Finding the biaxial strain in the (001) plane at which LaAlO3 (cubic perovskite) reaches a target density

Calculations with PET-OMat-S in UPET 0.3.1 are used to find the biaxial strain in the (001) plane at which the density of LaAlO3 (cubic perovskite) equals 6.339 g/cm³ to within 0.006 g/cm³. Within this work, runs are possible at -0.5, 0, +0.5 and +1 % and at no other settings.

A first run is made at 0 % and gives 6.421 g/cm³. It is known that stretching a crystal usually lowers its density. With the present value too high, the next run therefore uses +0.5 %, which yields 6.383 g/cm³. Linear estimation from the last two runs gives about +1.08 %. Of the available settings, +1 % lies nearest, and it yields 6.343 g/cm³. Here the tolerance is met, and the search stops after three runs in total.